**Crystals of space group I4/m: search by maximum zone-centre phonon frequency without LO shift**

Target: maximum zone-centre phonon frequency without LO shift = 200.01 cm⁻¹ ± 20.00 cm⁻¹. Candidates: 9 crystals of space group I4/m. Method: PET-OMat-S in UPET, one candidate per run.

Known mean nearest-neighbour distance of the candidates (earlier calculations):

\begin{tabular}{lr}
\hline
candidate & mean nearest-neighbour distance (Å) \\
\hline
Ba2CuTeSe6 & 2.73 \\
Ca2VSbO6 & 2.09 \\
Li6NCl3 & 2.09 \\
Sr2MnTeO6 & 2.11 \\
Ca2TaFeO6 & 2.07 \\
Co4Rh & 2.48 \\
Ca2VBiO6 & 2.06 \\
Ca2VAsO6 & 1.99 \\
Ca2MnPbO6 & 2.06 \\
\hline
\end{tabular}

The choice is guided by earlier results for crystals of space group I4/m, in which a larger mean nearest-neighbour distance was mostly accompanied by a lower maximum zone-centre phonon frequency without LO shift.

Calculation begins with Ca2VAsO6, which gives 711.92 cm⁻¹.

The value is above the target, which calls for a larger mean nearest-neighbour distance. Co4Rh, at 2.48 Å, gives 225.46 cm⁻¹.

Since the value lies above the target, Ba2CuTeSe6 is chosen for its larger mean nearest-neighbour distance of 2.73 Å. It yields 202.22 cm⁻¹.

This is the crystal sought. The search is complete after three runs.